The target is a product of resistivity and mean free path of 24.59 ×10⁻¹⁶ Ω m² for Ni3Si (Cu3Au type), within 0.03 ×10⁻¹⁶ Ω m². I varied the pressure and calculated each setting with PBEsol in Quantum ESPRESSO. I can only run it at 0, 1.5, 3 and 6 GPa.

I started at 1.5 GPa. That gives 24.73 ×10⁻¹⁶ Ω m².

That is too high. One run doesn't show which way to go, so I made a second one at 3 GPa. It gives 24.61 ×10⁻¹⁶ Ω m². That is close enough to the target of 24.59 ×10⁻¹⁶ Ω m², and I stopped there.